At which pressure does the volume per atom of Si (diamond) come to 19.874 Å³, within 0.080 Å³? Calculations with PBEsol in Quantum ESPRESSO answer this. Results are available for 0, 2, 4, 6 and 8 GPa, and nowhere in between.

At 0 GPa, the starting run gives 20.037 Å³.

It is known that pressure lowers the volume per atom. With the current value too high, the next setting is 2 GPa, and it gives 19.633 Å³.

The search ends without a match. Results for the neighbouring settings 0 GPa and 2 GPa enclose the target of 19.874 Å³, yet both fall outside the tolerance. Of the two, 0 GPa comes closest, at 20.037 Å³. Linear interpolation places the target at about 0.8 GPa.